A density of states near the Fermi level of 0.760 states/eV per atom, within 0.030 states/eV per atom, is sought among 11 crystals that contain ruthenium, calculating the candidates one by one with revPBE in GPAW. The geometries come from an earlier relaxation with PBEsol. For all candidates, the mean atomic mass is known in advance:

```
candidate	mean atomic mass (u)
TiRuPb2O6 (P4/mmm)	65.93
HfRuWN3 (I4mm)	84.24
Sr2TiRuO6 (P4/mmm)	42.02
HfTiRuN3 (Imm2)	61.57
NiPtRuSi6 (Imm2)	58.15
TiRu2BiO6 (R3)	55.50
RhRu (Cmmm)	101.99
CuRuW2 (I4/mmm)	133.07
AlNiRu2 (Heusler)	71.95
TiAlRu2 (P4/mmm)	69.25
AgRu (Cmmm)	104.47
```

The choice is guided by earlier results for crystals that contain ruthenium, in which the density of states near the Fermi level is mostly higher where the mean atomic mass is higher. First, RhRu is calculated, giving 1.685 states/eV per atom. Since the result is too high, Sr2TiRuO6 is taken next, with its lower mean atomic mass of 42.02 u. It gives 0.361 states/eV per atom. A straight line through the last two results puts the target at a mean atomic mass of about 60.09 u. Of the crystals left, HfTiRuN3 comes nearest, at 61.57 u, and gives 0.377 states/eV per atom. The result is too low, which points to a higher mean atomic mass. The next candidate is therefore HfRuWN3, with a mean atomic mass of 84.24 u, and it gives 0.490 states/eV per atom. The results so far, together with the rule that guided the search, place the mean atomic mass of the wanted crystal between 84.24 u and 101.99 u, yet no untried candidate falls in that interval. The closest result, 0.490 states/eV per atom, belongs to HfRuWN3, and the search ends here after four runs.